The question is which of 11 crystals that contain lutetium has a bulk modulus within 4.00 GPa of 108.84 GPa. SevenNet-0 calculations in SevenNet are done for one candidate at a time.

Values of the mean nearest-neighbour distance from earlier calculations are available for the candidates and are summarised below.

```
candidate,structure,mean nearest-neighbour distance (Å)
LaLuTa2O8,P-1,1.9792
Lu2YBi3O9,P31m,2.3039
LaLuYAlO6,R3,2.0708
LuScTe2,R-3m,2.9571
LuAg2RuO4,C2/m,2.1105
Lu3InS4,Pm-3m,2.7356
BaNa3LuSe4,P-43m,2.8763
LaLuCO,R3m,2.4251
LuAl2GaO6,R3,1.9316
LuAlGaInO6,Cm,1.9382
LuAsS4,I4_1/amd,2.3034
```

For crystals that contain lutetium, earlier results indicate that the bulk modulus is mostly lower when the mean nearest-neighbour distance is larger. This rule guided the next choice.

The search begins with LaLuYAlO6, which gives 145.07 GPa.

The value is above the target, and Lu2YBi3O9, with a larger mean nearest-neighbour distance of 2.3039 Å, is tried next. It gives 129.52 GPa.

A straight line through the last two results puts the target at a mean nearest-neighbour distance of about 2.6139 Å. Of the crystals left, Lu3InS4 comes nearest, at 2.7356 Å, and gives 79.12 GPa.

From the last two results, a linear estimate gives roughly 2.4810 Å for the mean nearest-neighbour distance. The candidate left that comes nearest is LaLuCO (2.4251 Å). It gives 111.68 GPa.

Since the result agrees with 108.84 GPa, this crystal is the one that was looked for.